Among 9 zirconium vacancies in crystals that contain sulfur, we searched for one with a defect formation energy of 6.11 eV, within 0.10 eV, calculating one candidate at a time with UPET at the PET-OMat-S level.

The maximum shift of a host atom of each candidate is known from earlier calculations and is listed in the following table.

| candidate | crystal structure | defect | max. shift of a host atom (Å) |
|---|---|---|---|
| ZrSeS | – | Zr vacancy (next to 2 S and 4 Se), sheet, cell of 35 atoms | 0.807 |
| ZrSiS | P4/nmm | Zr vacancy, cell of 23 atoms | 0.102 |
| Zr2HfGeS8 | P-42m | Zr vacancy, cell of 23 atoms | 0.182 |
| ZrTiS4 | P2_1/m | Zr vacancy, cell of 23 atoms | 1.349 |
| Zr2CS | P6_3/mmc | Zr vacancy, cell of 31 atoms | 0.108 |
| ZrHf2S6 | – | Zr vacancy, sheet, cell of 35 atoms | 0.787 |
| Zr5S8 | R-3m | Zr vacancy (site 2 of 3), cell of 25 atoms | 0.077 |
| BaZrS3 | Pnma | Zr vacancy, cell of 39 atoms | 1.865 |
| Zr2SiGeS2 | P-4m2 | Zr vacancy, cell of 23 atoms | 0.101 |

The choice among the candidates is guided by earlier results for zirconium vacancies in crystals that contain sulfur, in which a larger maximum shift of a host atom mostly came with a higher defect formation energy. The first candidate is the Zr vacancy in Zr2CS, with a calculated defect formation energy of 4.19 eV. As the result is too low, the Zr vacancy in ZrSeS was taken next because of its larger maximum shift of a host atom, 0.807 Å, and it gives 6.18 eV. This matches the target of 6.11 eV within the tolerance, so this crystal is the one in question.